**Which of the crystals of space group R3 has the wanted band gap**

This section describes a search among 13 crystals of space group R3 for a band gap of 5.195 eV, allowing 0.200 eV. Candidates are calculated one at a time with HSEsol in the unnamed code. The atomic positions and cell shapes had already been relaxed with PBE before the present calculations.

For every candidate we already know the mean atomic mass, as given in the following table.

| candidate | mean atomic mass (u) |
|---|---|
| Pd4Te5S3 | 96.66 |
| NiSbO3 | 45.69 |
| Lu2AlGaO6 | 54.26 |
| AlInO3 | 37.96 |
| MgZnSiGeO6 | 28.64 |
| Sc2AlGaO6 | 28.26 |
| GaIn3O6 | 51.02 |
| MgZnGe2O6 | 33.09 |
| MgZnSi2O6 | 24.18 |
| Mg2ZrTiS6 | 38.01 |
| Li7SbO6 | 19.02 |
| Li7TaO6 | 23.25 |
| VCr2AlO6 | 27.79 |

The search is guided by a trend seen in earlier results for crystals of space group R3, namely that those with a higher mean atomic mass mostly have a smaller band gap. Starting with Sc2AlGaO6, we obtain a band gap of 6.148 eV. Too high. Following the rule of thumb, we move to a higher mean atomic mass and calculate Mg2ZrTiS6 (38.01 u), which gives 1.956 eV. From a straight line through the two latest results, the target should be near a mean atomic mass of 30.48 u. The nearest candidate left is MgZnSiGeO6, at 28.64 u, with a result of 5.174 eV. The result agrees with the target within the tolerance, so the search ends with this crystal.